We have 10 crystals that contain zinc, and we want to find one with an effective electron mass of 0.533 mₑ, within 0.010 mₑ. The effective electron mass is calculated with PBE in VASP 6.6.1, one candidate at a time.

The table below lists the band gap of each candidate, known from earlier calculations.

```
candidate       structure  band gap (eV)
MnZnCd2Te4             Cm           0.59
ZnSnTe2            P6_3mc           0.41
K2MgZnF6            Fm-3m           5.48
MgZnGe2O6              R3           2.72
Zn2Cd2TeSe3          Pmm2           0.38
Mg4ZnCd3Se3S5          Cm           1.76
CaZnCd2O4            P3m1           0.62
KZn4PO3             P-6m2           0.48
Zn5Te4S               R3m           0.49
Zn3Al2GaTl3O12         Cm           0.65
```

Earlier results for crystals that contain zinc show that those with a larger band gap mostly have a larger effective electron mass as well. We can use this to guide our choice among the candidates. To begin, we calculate Mg4ZnCd3Se3S5 and obtain an effective electron mass of 0.182 mₑ. Too low, so next comes K2MgZnF6 with a larger band gap of 5.48 eV, giving 0.529 mₑ. This falls within the tolerance, so the search is complete after two runs, and this crystal is our answer.